We want to know at what biaxial strain in the (0001) plane the mean nearest-neighbour distance of SiSn (R3m) comes to 2.535 Å, give or take 0.001 Å. To find out, we run PET-OMat-S in UPET. You can pick from -1.5, -1, -0.5 and 0 %, and no other settings are possible for the runs.

Starting at 0 %, we obtain 2.551 Å. We know that stretching a crystal usually moves its atoms apart. With the current value too high, that points towards −1 %, and the run there gives 2.540 Å. A linear estimate from the last two runs points to about −1.45 %. We take −1.5 %, the closest available setting, and get 2.535 Å. The result lies within the tolerance, which completes the search.